Sought: the share of P replaced by N at which GaP (zinc blende) has a density of 4.028 g/cm³, within 0.100 g/cm³. Calculations with CHGNet 0.3.0 in the chgnet package. Of all settings, only 0, 25, 50 and 100 % can be used for runs.

At 25 %: 4.374 g/cm³. The result is too high, but a single run does not give the direction. At 0 %: 4.015 g/cm³. That matches 4.028 g/cm³ within tolerance, and the search stops here, after two runs.